### Screening the effective electron mass of crystals of space group Cm

Among 11 crystals of space group Cm, we seek one whose effective electron mass is 0.356 mₑ within 0.010 mₑ, calculating candidates one by one with LAK in VASP. The calculations rest on structures relaxed earlier with PBEsol.

For each candidate, the band gap is known from earlier calculations and appears in the following table.

| candidate | band gap (eV) |
|---|---|
| ZrSnPb2O6 | 3.3 |
| Ga3In2As3P2 | 1.4 |
| Y2HfGeO7 | 4.8 |
| GaIn2P3 | 1.8 |
| Sc2TiSiO7 | 4.8 |
| BiSbTe2Se | 0.4 |
| AlGaIn6N8 | 1.3 |
| In4Si2GeSnO14 | 3.1 |
| Mg4ZnCdO6 | 3.0 |
| AlIn2AsP2 | 2.0 |
| MnCdSe2 | 2.1 |

For crystals of space group Cm, earlier results link a larger band gap with a larger effective electron mass in most cases, which indicates where to look next.

The first candidate is In4Si2GeSnO14, with an effective electron mass of 0.316 mₑ.

A value that is too low calls for a larger band gap, so ZrSnPb2O6, whose band gap is 3.3 eV, is calculated next, giving 0.354 mₑ.

The search therefore ends here, with this crystal as the one sought.